Target: a band gap of 1.551 eV, within 0.100 eV, among 15 crystals that contain tin. Method: PBE in VASP, one candidate per run.

As a guide, the mean atomic mass of each candidate, already known, is listed in the following table.

\begin{tabular}{lr}
\hline
candidate & mean atomic mass (u) \\
\hline
ZnSn5Se5S (Pm) & 90 \\
Ge2SnO6 (C2) & 40 \\
GeSn3Bi4O14 (R-3m) & 68 \\
SnPb5Se2S4 (C2/m) & 120 \\
Cu2Sn (I4/mmm) & 82 \\
ZrHf2SnSe8 (P1) & 100 \\
Si3Sn5 (P-43m) & 85 \\
CdSnSe2 (R-3m) & 97 \\
In4Sn (C2/m) & 116 \\
SnPbPBr (P2/m) & 109 \\
SiSn3C4 (P-43m) & 54 \\
SrSn3Te4 (Pm-3m) & 119 \\
Ti3SnO8 (P3m1) & 33 \\
BaSnS2 (P2\_1/c) & 80 \\
InNiAu2Sn (P3m1) & 137 \\
\hline
\end{tabular}

For crystals that contain tin, earlier results suggest that the mean atomic mass and the band gap mostly move in opposite directions. Candidates with a higher mean atomic mass are therefore expected to have a smaller band gap. Candidate 1 is SnPbPBr, giving 0.000 eV. The result lies below the target, which points to a lower mean atomic mass. The next candidate is GeSn3Bi4O14, with 68 u, and it gives 2.664 eV. Joining the last two results by a straight line gives a mean atomic mass of roughly 85 u for the target. The nearest candidate left is Si3Sn5 (85 u), and it gives 0.000 eV. The straight line through the two latest results reaches the target at a mean atomic mass near 75 u, so BaSnS2, at 80 u the nearest remaining choice, is calculated next. It gives 1.615 eV. The deviation is within the tolerance. The crystal sought has therefore been found after four runs.